Using PBEsol in VASP, calculate the surface energy of 14 films with (11-20) faces one by one until one comes to 0.666 J/m² within 0.080 J/m².

From previous calculations, the mean nearest-neighbour distance of each candidate is as follows.

| candidate | crystal structure | film | mean nearest-neighbour distance (Å) |
|---|---|---|---|
| VSiC2(11-20) | R3m | 9.2 Å | 1.86 |
| CoW(11-20) | WC type | 6.7 Å | 2.47 |
| MgS(11-20) | wurtzite | 18.1 Å | 2.42 |
| MgSe(11-20) | wurtzite | 8.4 Å | 2.52 |
| MoSi3C4(11-20) | P3m1 | 4.6 Å | 1.84 |
| AlBN2(11-20) | R3m | 5.7 Å | 1.55 |
| NaBeAs(11-20) | P6_3/mmc | 3.8 Å | 2.31 |
| YScO3(11-20) | R3c | 5.5 Å | 2.07 |
| Li2Pt(11-20) | P6/mmm | 6.3 Å | 2.42 |
| InN(11-20) | wurtzite | 5.3 Å | 2.09 |
| In3Au2Sn(11-20) | R3m | 7.0 Å | 2.80 |
| WSiC2(11-20) | R3m | 9.3 Å | 1.90 |
| GeSb2Se4(11-20) | R-3m | 9.7 Å | 2.54 |
| NaYS2(11-20) | R-3m | 5.9 Å | 2.67 |

Guide for the search: among films with (11-20) faces, the mean nearest-neighbour distance and the surface energy have mostly moved in opposite directions in earlier results, a larger mean nearest-neighbour distance going with a lower surface energy.

Began with VSiC2(11-20) and got 2.324 J/m².

Result above target. Next candidate GeSb2Se4(11-20), whose mean nearest-neighbour distance of 2.54 Å is larger. It gives 0.189 J/m².

That is below the target. Moved to a smaller mean nearest-neighbour distance with NaBeAs(11-20), at 2.31 Å. Result: 0.840 J/m².

That is above the target. Moved to a larger mean nearest-neighbour distance with MgS(11-20), at 2.42 Å. Result: 0.605 J/m².

Match found: this is the crystal that was looked for. Search closed.